Calculations with PBEsol in VASP were used to find the biaxial strain in the (0001) plane that brings the density of GaSb (wurtzite) to 5.66 g/cm³ within 0.01 g/cm³. The computed settings are restricted to -1, -0.5, 0, +0.5 and +1 %.

The search starts at 0 %, with a result of 5.58 g/cm³. The value obtained so far is too low, and stretching a crystal usually lowers its density. The search therefore moved to −1 %, where the result is 5.67 g/cm³. The result agrees with the target of 5.66 g/cm³ within the tolerance, so no further runs were made. The setting that would give exactly 5.66 g/cm³, interpolated between the runs, is about −0.889 %.